# Finding a crystal with the wanted change in volume per atom among point defects in crystals that contain tungsten

Which of 8 point defects in crystals that contain tungsten has a change in volume per atom of -0.50 %, within 0.03 %? We calculate the change in volume per atom one candidate at a time with r2SCAN+D3(BJ) in GPAW 26.7.0. The table below lists the distance to the site's neighbours of each candidate from earlier calculations.

| candidate | crystal structure | defect | mean distance to neighbours (Å) |
|---|---|---|---|
| TiWMoS6 | P3m1 | 16.7% As | 2.551 |
| NbW3SeS7 | P3m1 | 14.3% Sb | 2.890 |
| WSe2 | P6_3/mmc | C-doped, cell of 24 atoms | 2.020 |
| W4Se3S5 | Pm | 25% V | 2.402 |
| WS2 | P6_3/mmc | C-doped, cell of 24 atoms | 2.021 |
| WSeS | P3m1 | 25% As | 2.544 |
| NbW2MoS8 | Cm | 12.5% P | 2.407 |
| W2TeSeS2 | P3m1 | Mo-doped, cell of 24 atoms | 2.555 |

The choice of candidates follows earlier results for point defects in crystals that contain tungsten, in which those with a larger distance to the site's neighbours mostly show a larger change in volume per atom.

1. We begin with WSeS with 25% As and obtain a change in volume per atom of -0.83 %.
2. Since the value is too low, we try Mo-doped W2TeSeS2, which has a larger distance to the site's neighbours (2.555 Å). It gives -0.02 %.
3. The result is too high. Next comes TiWMoS6 with 16.7% As, whose distance to the site's neighbours is smaller at 2.551 Å, and it yields -0.48 %.

This is the crystal we look for, and no further candidates are needed.